**Finding the share of Cs replaced by Na at which CsF (rock salt) reaches a chosen Debye temperature**

For CsF (rock salt), we look for the share of Cs replaced by Na at which the Debye temperature comes to 181.0 K, allowing a deviation of 5.0 K. Each run uses PBEsol in VASP. Calculations are available only at the following settings: 0, 25, 50, 75 and 100 %.

To start, we try 75 %, which gives 294.0 K. This is too high. With one point we cannot tell which way to go, so a second run is made at 25 %. It gives 194.2 K. Continuing in the same direction to 0 % gives 169.6 K. Since 0 % and 25 % are neighbours and their results straddle 181.0 K without either falling within the tolerance, no available setting fits. The best we can do is 0 %, at 169.6 K. Drawing a straight line between the two results, the target is reached at about 12 %.